We want to find the thickness of a film with (001) faces at which SiO2 (rutile) has a minimum direct gap of 2.41 eV, to within 0.01 eV, using PBEsol+D3 in GPAW 26.7.0. Before these calculations, all structures were relaxed with r2SCAN. The calculations can only be carried out at 4, 6.7, 9.4 and 12.1 Å, so the answer has to come from among these settings.

Starting from 9.4 Å, the result is 2.39 eV. Since the value is too low and one point alone gives no direction, we try 6.7 Å next, which yields 2.31 eV. That was the wrong direction. Going back to the other side, at 12.1 Å, gives 2.41 eV. With that, the result sits within the tolerance of the target, and the search closes after three runs.

The table below lists every run described above, in the order they were carried out.

```
thickness (Å)  minimum direct gap (eV)
9.4                               2.39
6.7                               2.31
12.1                              2.41
```